Finding the pressure at which Si2SnO6 (C2) reaches a target lattice parameter a

Exercise: at which pressure does the lattice parameter a of Si2SnO6 (C2) reach 8.8179 Å, within 0.0200 Å? Calculations with PBE in CP2K answer this. The available settings are limited to 0, 1.5, 3 and 6 GPa.

Start at 0 GPa: the result is 9.2717 Å. With the value too high and given that pressure usually shortens the lattice parameters, the search moves to 3 GPa. Result: 9.0277 Å. Drawing a straight line through the last two points puts the target near 5.6 GPa. We run the nearest setting, 6 GPa, and get 8.8078 Å. This matches 8.8179 Å within the tolerance, which ends the search.